Finding the pressure that gives Mg4CdO5 (Immm) a chosen minimum direct gap

The question here is at which pressure the minimum direct gap of Mg4CdO5 (Immm) comes to 2.923 eV, to within 0.010 eV. Calculations with PBEsol in FLEUR are used to find it. Only the following settings can be computed: 0, 2, 4 and 8 GPa.

The first run, at 0 GPa, gives 2.775 eV. Since the first run sat at an extreme setting and gave too low a value, only one direction is left to search. The next run used 2 GPa. It gave 2.850 eV. A linear estimate from the last two runs points to about 3.9 GPa. The nearest setting we can use is 4 GPa, and it gives 2.921 eV. The result is within the tolerance of the target value, so no further runs are needed. In total the search took three runs.